Adjusting the biaxial strain in the (100) plane to obtain a target band gap for TeSeO4 (Ima2)

The aim was to find the biaxial strain in the (100) plane at which the band gap of TeSeO4 (Ima2) reached 4.15 eV within 0.02 eV. This was determined from mTASK calculations in VASP. All crystal structures had been relaxed with r2SCAN before these calculations. The grid of settings comprised -4.5, -3, -1.5 and 0 % only.

Starting at -4.5 %, we obtained 3.78 eV. Since the result from the extreme setting used first was too low, all remaining candidates lay on one side of it. The run with -3 % followed and yielded 3.92 eV. According to a linear estimate based on the last two runs, the target lay at about -0.5 %. The next run was therefore made at 0 %, giving 4.14 eV. The result met the target of 4.15 eV within the tolerance, so no further runs were made.

Each calculation reported in this section appears in the table below, in the order in which it was run.

```
strain (%)	band gap (eV)
-4.5	3.78
-3	3.92
0	4.14
```